This section traces a search for the strain along [111] under uniaxial stress at which the band gap of PbTe (rock salt) equals 0.70 eV, within 0.02 eV, based on PBEsol calculations performed in Elk 10.4.9. The crystal structures entering these calculations had been relaxed with r2SCAN in a prior step. Calculations are available only at the following settings: 0, +1.2, +2.4 and +3.6 %.

A first calculation at 0 % gives a value of 0.73 eV. Starting from an end setting, the search obtained a value above the target, so only settings on the opposite side remain under consideration. Of these, +1.2 % is taken next and gives 0.65 eV. The search ends without a suitable setting. The target, 0.70 eV, falls between the results for 0 % and +1.2 %, two adjacent settings, and neither lies within the tolerance. The nearer result is that of 0 %, at 0.73 eV. Interpolating linearly between them suggests the target would be reached near +0.5 %.